Using VASP with r2SCAN-L, several runs were made to find the biaxial strain in the (110) plane at which TiCu (P4/nmm) has a volume per atom of 14.36 Å³, allowing a difference of 0.05 Å³. No settings other than -3, -1.5, 0, +1.5 and +3 % can be used in the calculations.

At 0 %, the first calculation gives 14.26 Å³. The current result is too low. From physics it is known that stretching a crystal usually gives it more volume. Following this, the next run used +3 % and gave 14.80 Å³. The results at 0 % and +3 % are on either side of the target. The next run is therefore at +1.5 %, between them, and gives 14.53 Å³. The target of 14.36 Å³ lies between the results for 0 % and +1.5 %, which are neighbouring settings, but neither result is within the tolerance. The closest is 0 %, with 14.26 Å³. A straight line between the two results reaches the target at about +0.6 %.